**Search over the pressure for a target band gap of SnBr4 (P2_1/c)**

Calculations with rev-vdW-DF2 in VASP were used to establish the pressure at which SnBr4 (P2_1/c) attained a band gap of 2.203 eV, with a tolerance of 0.030 eV. The grid of settings comprised 0, 2, 4 and 6 GPa only.

A first calculation was made at 2 GPa and gave 1.924 eV. Since the value was below the target and one run gave no indication of direction, a second calculation was performed at 4 GPa, yielding 1.782 eV. The direction was therefore reversed, and the run at 0 GPa gave 2.183 eV. With this result inside the tolerance, the search ended.